### Finding the biaxial strain in the (010) plane that gives CrWB8 (C2/m) a target mean nearest-neighbour distance

For CrWB8 (C2/m), we look for the biaxial strain in the (010) plane that gives a mean nearest-neighbour distance of 1.856 Å within 0.002 Å, using PET-OMat-S calculations in UPET. The setup permits runs at 0, +0.8, +1.6 and +2.4 %. No intermediate or further settings enter the calculation.

We start at 0 % and obtain 1.840 Å.

So far the value is too low. We know that stretching a crystal usually moves its atoms apart. The next run therefore uses +0.8 % and returns 1.856 Å. With this result inside the tolerance around the target of 1.856 Å, the search concludes after two runs.